**Finding a target Young's modulus among crystals that contain silver**

Target: a Young's modulus of 36 GPa ± 4 GPa, among 10 crystals that contain silver. Each Young's modulus is calculated individually with MACE-MPA-0 in MACE 0.3.16.

The table lists the volume per atom of each candidate, taken from earlier calculations.

| candidate | volume per atom (Å³) |
|---|---|
| HfAg5Sn2 (Pmm2) | 19.674 |
| CoCu2Ag3Sn6 (P-3m1) | 21.149 |
| Al3InAg2 (Fmm2) | 19.198 |
| AgSiBO4 (I-4) | 11.616 |
| Mn2GaAgTe4 (I-42m) | 32.162 |
| Ga2FeAg (Amm2) | 15.420 |
| Cd3Ni2Ag2Sn3 (Pm) | 20.582 |
| Sr4CuAgO8 (C2/m) | 14.330 |
| Fe3NiAg2Pt6 (C2/m) | 14.799 |
| InCuAgAu (Pmm2) | 17.734 |

In earlier results for crystals that contain silver, the Young's modulus is mostly lower where the volume per atom is larger. The search relies on this within these crystals.

1. The first candidate is Sr4CuAgO8, with a Young's modulus of 124 GPa.
2. Above the target, so the search turns to a larger volume per atom. CoCu2Ag3Sn6, at 21.149 Å³, yields 44 GPa.
3. That is too high, so a crystal with a larger volume per atom comes next: Mn2GaAgTe4, with a volume per atom of 32.162 Å³. It gives 35 GPa.

With this result, the sought crystal is found and the search is complete.